Which biaxial strain in the (001) plane brings the minimum direct gap of Si3Ge2Sn (Imm2) to 0.50 eV, give or take 0.01 eV? Runs with LAK in VASP 6.6.1 settle it. The structures themselves come from an earlier relaxation with r2SCAN. The available runs cover -2.4, -1.2, 0, +1.2 and +2.4 % and nothing in between.

At +1.2 %, the first calculation yields 0.55 eV. The value is above the target. One point gives no direction, so we try -1.2 % next and get 0.62 eV.

A linear estimate based on the last two runs lands at about +2.9 %, so the next run uses +2.4 %, the nearest available setting. It gives 0.50 eV. This result falls inside the tolerance, and the search stops here.

For reference, the runs appear below in the sequence in which they were made.

| strain (%) | minimum direct gap (eV) |
|---|---|
| 1.2 | 0.55 |
| -1.2 | 0.62 |
| 2.4 | 0.50 |